Sought: the strain along [110] under uniaxial stress at which Fe6Ni5Pt (P4/mmm) has a transverse strain of 0.8 %, within 0.1 %. Calculations with EAM in LAMMPS 22 Jul 2025. Of all settings, only -1.6, -0.8, +0.8 and +1.6 % can be used for runs.

At +0.8 %: -0.4 %.

-1.6 % comes next, because the value is too low and a crystal that is stretched in one direction usually shrinks across it. It yields 0.8 %.

That matches 0.8 % within tolerance, and the search stops here, after two runs.